### Band gap of LiNbO3 (R-3) as a function of thickness of a film with (0001) faces

At what thickness of a film with (0001) faces does the band gap of LiNbO3 (R-3) reach 4.429 eV, within 0.002 eV? Calculations with r2SCAN+rVV10 in the unnamed plane-wave code are used to answer this. Calculations are available only at 4.7, 9.5, 14.2 and 18.9 Å.

We start at 18.9 Å, which gives 4.423 eV. The first run sat at the limit of the available settings and fell short of the target. The next run, with 14.2 Å, gives 4.428 eV. The result lies within the tolerance, so the search stops here.